We asked at which biaxial strain in the (110) plane the volume per atom of ZrCoBi (half-Heusler) reaches 20.19 Å³, to within 0.07 Å³, and answered this with PBE calculations in GPAW 26.7.0. Runs could be performed only at 0, +1.5, +3 and +4.5 %.

At +3 %, the first calculation yields 20.74 Å³.

At this point the value is too high. It is known that stretching a crystal usually gives it more volume. Following this, we chose +1.5 %, which gives 20.38 Å³.

The last step helped but was not large enough. A run further on, at 0 %, gives 20.02 Å³.

Settings 0 % and +1.5 % are adjacent, and their results enclose the target of 20.19 Å³. Neither is close enough, however. The best available choice is 0 %, which gives 20.02 Å³. Drawing a straight line between the two results, one would expect the target near +0.7 %.